The aim is to determine the number of layers at which the ionisation energy of SnS2 (CdI2 type) reaches 6.724 eV to within 0.007 eV. The question is addressed through calculations with PBE+D3(BJ) in Quantum ESPRESSO 7.5. Runs were possible at 1, 2, 3 and 4 layers only, and the discussion below is confined to these settings.

The search begins at 1 layer, where the result is 6.755 eV.

An extreme setting was chosen for the first run, and the result exceeds the target. Consequently the search is confined to one side of the range. The next run, at 2 layers, returns 6.726 eV. This lies within the tolerance, and the search therefore ends after two runs.